We seek the share of Ta replaced by V at which TaN (WC type) has a Debye temperature of 712 K, to within 20 K. The answer comes from HSE06 calculations run in the unnamed code. No settings other than 0, 33.3, 66.7 and 100 % can be run.

At 66.7 %, the first calculation gives 828 K. The value so far exceeds the target. To find the direction, a second run is made at 100 %, which gives 1104 K.

The value moved away from the target. A run on the opposite side, at 33.3 %, gives 704 K. The target of 712 K is thus met within the tolerance. The search ends after three runs.